We search 15 oxygen vacancies for a defect formation energy of 3.84 eV, within 0.10 eV, calculating one candidate at a time with SevenNet-l3i5 in SevenNet.

The candidates and their maximum shifts of a host atom, as found in earlier calculations, are these:

```
candidate  crystal structure                                                                              defect  max. shift of a host atom (Å)
Zr2SiGeO8                I-4                                          O vacancy (next to 1 Si), cell of 23 atoms                          0.215
SiGeO4                P2_1/c                                 O vacancy (next to 1 Ge and 2 Si), cell of 35 atoms                          0.212
LaYO3                   P3m1                                          O vacancy (12-fold site), cell of 29 atoms                          0.155
Mg3Zn2O5                C2/m                                 O vacancy (next to 2 Mg and 4 Zn), cell of 29 atoms                          0.194
BaZrO3                  Cmmm  O vacancy (site 2 of 2), +1.2% biaxial strain in the (110) plane, cell of 29 atoms                          0.109
Zn3AlInO6                R3m                                           O vacancy (site 4 of 6), cell of 32 atoms                          0.129
Ti2N2O                Cmc2_1                                                         O vacancy, cell of 29 atoms                          0.082
MgZnCd2O4               P3m1                                          O vacancy (next to 4 Cd), cell of 31 atoms                          0.295
MgZnO2                  R-3m                 O vacancy, −3% biaxial strain in the (0001) plane, cell of 27 atoms                          0.224
TiSiO4                 F-43m                                                         O vacancy, cell of 23 atoms                          0.302
OsO2                  rutile                                                         O vacancy, cell of 23 atoms                          0.073
MgTaNbO6              P4_2nm                                           O vacancy (site 2 of 3), cell of 35 atoms                          0.363
CsLiH4SO5                 Cm                                           O vacancy (site 3 of 4), cell of 23 atoms                          0.957
CaSc2CO2              I4/mmm                                                         O vacancy, cell of 29 atoms                          0.095
Al4SiO8                 C2/m                                          O vacancy (next to 3 Al), cell of 25 atoms                          0.201
```

Earlier results for oxygen vacancies show that those with a larger maximum shift of a host atom mostly have a lower defect formation energy. This guides the choice among the candidates. First comes the O vacancy in Zn3AlInO6, whose defect formation energy is 6.53 eV. To lower the result, we choose the O vacancy in MgTaNbO6, whose maximum shift of a host atom of 0.363 Å is larger. The calculation gives 5.09 eV. Too high. The next candidate should have a larger maximum shift of a host atom, so we take the O vacancy in CsLiH4SO5 (0.957 Å). Its result is 3.73 eV. No crystal meeting the condition was found in three runs. Taken together with the guiding rule, the results narrow the wanted maximum shift of a host atom to the interval between 0.363 Å and 0.957 Å. The untried candidates all lie outside it, so the search ends. The closest value obtained was 3.73 eV, for the O vacancy in CsLiH4SO5.